This search looked for the biaxial strain in the (001) plane at which Sr2HfRuO6 (P4/mbm) had an in-plane stress of 5.69 GPa, within 0.70 GPa. All runs used LDA in VASP. Runs were limited to -2, -1, +1 and +2 %, and the answer was sought among these settings only.

At +2 %, the first calculation gave 6.93 GPa. Because more stretching needs more tensile stress, a value that was too high pointed towards -1 %. The run at -1 % gave -4.12 GPa. The target lay between the results at -1 % and +2 %, so the next run was made at +1 %, between the two. It gave 3.66 GPa. Both +1 % and +2 % were run, and their results bracketed 5.69 GPa without either falling inside the tolerance. The nearer one was +2 %, which gave 6.93 GPa. Joining the two results by a straight line suggested that the target would be met at about +1.6 %.